Determination of the pressure at which BaAgBi (P6_3/mmc) attains a target mean nearest-neighbour distance

The aim was to find the pressure for which the mean nearest-neighbour distance of BaAgBi (P6_3/mmc) equals 3.1562 Å to within 0.0020 Å. To this end, optB88-vdW calculations were run with CP2K. Calculations can be performed only at the following settings: 0, 0.5, 1 and 1.5 GPa.

The search was started at 0 GPa. The result was 3.1910 Å.

So far the result is too high. It is known that pressure usually brings the atoms closer together. Accordingly, 0.5 GPa is chosen as the next setting, and 3.1786 Å is obtained.

The last two results, joined by a straight line, place the target at about 1.40 GPa. At 1.5 GPa, the nearest setting available, 3.1570 Å was obtained.

This lies within the tolerance, and the search is ended.